# Pressure as a control parameter for the minimum direct gap of BaO (rock salt)

The pressure at which the minimum direct gap of BaO (rock salt) reaches 1.46 eV, within 0.02 eV, was determined from PBEsol calculations performed with VASP. Runs can be performed only at the settings 0, 2, 4 and 8 GPa, and no intermediate values are accessible.

At 0 GPa, a value of 1.83 eV was obtained.

The first run sat at the edge of the available settings and exceeded the target. The search therefore moved inward to 2 GPa, where the result was 1.74 eV.

A linear estimate based on the last two results places the target near 8.2 GPa. The closest available setting is 8 GPa, at which 1.47 eV was obtained.

With this value, the target is reproduced within the tolerance, and the search was terminated.